This section describes a search among 12 sheets that contain selenium for an interlayer binding energy of 0.2770 J/m², allowing 0.0070 J/m². Candidates are calculated one at a time with rev-vdW-DF2 in Quantum ESPRESSO. For each candidate, the layer spacing is already known from earlier calculations, and we list it below.

```json
[
  {"candidate": "HgGeSe2", "form": "turned 180°, Se over Se", "layer spacing (Å)": 8.38},
  {"candidate": "SnSeS", "form": "parallel, Se over Sn", "layer spacing (Å)": 6.20},
  {"candidate": "MoSe2", "form": "turned 180°, Se over Mo", "layer spacing (Å)": 6.57},
  {"candidate": "In2SeS", "form": "turned 180°, S over Se", "layer spacing (Å)": 9.05},
  {"candidate": "GeSe", "form": "turned 180°, Ge over Ge", "layer spacing (Å)": 4.47},
  {"candidate": "HfSeS", "form": "turned 180°, Se over S", "layer spacing (Å)": 6.59},
  {"candidate": "GaSe", "form": "turned 180°, Se over Se", "layer spacing (Å)": 8.70},
  {"candidate": "MoTeSe", "form": "turned 180°, Te over Mo", "layer spacing (Å)": 6.81},
  {"candidate": "WSe2", "form": "turned 180°, Se over Se", "layer spacing (Å)": 7.17},
  {"candidate": "MoSeS", "form": "turned 180°, S over a hollow", "layer spacing (Å)": 6.42},
  {"candidate": "GaInSe2", "form": "turned 180°, Se over Se", "layer spacing (Å)": 8.95},
  {"candidate": "PbSe", "form": "turned 180°, Pb over a hollow", "layer spacing (Å)": 4.41}
]
```

We know from earlier results that, within sheets that contain selenium, a larger layer spacing usually comes with a lower interlayer binding energy, and we let this guide the choice.

1. The search opens with SnSeS, which gives 0.2395 J/m².
2. Since the value is too low, we choose GeSe, which has a smaller layer spacing of 4.47 Å. The calculation yields 0.2513 J/m².
3. We are below the target, so a crystal with a smaller layer spacing comes next. For PbSe, with 4.41 Å, the value is 0.2722 J/m².

This value lies within the tolerance of the target, so this crystal is the one we were looking for.